The lattice parameter a of MnHO2 (P2_1/c) as a function of pressure

For MnHO2 (P2_1/c), we seek the pressure at which the lattice parameter a equals 5.11 Å within 0.01 Å, using r2SCAN calculations in GPAW 26.7.0. For reference, the available settings are 0, 4, 8 and 16 GPa, and no others.

The search starts at 0 GPa, with a result of 5.30 Å.

The value so far is too high. Since pressure usually shortens the lattice parameters, the next run moves to 4 GPa, which gives 5.24 Å.

A linear estimate based on the two most recent runs points to about 12.7 GPa. Running at the nearest setting, 16 GPa, gives 5.11 Å.

That is close enough to the target of 5.11 Å, and the search stops here.